Adjusting the pressure to bring SrZrO3 (cubic perovskite) to a target lattice parameter a

At what pressure does the lattice parameter a of SrZrO3 (cubic perovskite) reach 4.1360 Å, within 0.0030 Å? To be settled by LAK calculations in VASP. Possible settings for the runs: 0, 2.5, 5 and 7.5 GPa only.

Starting at 0 GPa gives 4.1766 Å. 2.5 GPa next, because the value is too high and pressure usually shortens the lattice parameters. Result: 4.1559 Å. A straight line through the last two runs reaches the target at about 4.9 GPa. Nearest available setting is 5 GPa, which gives 4.1366 Å. Inside the tolerance, so search finished. Total: three runs.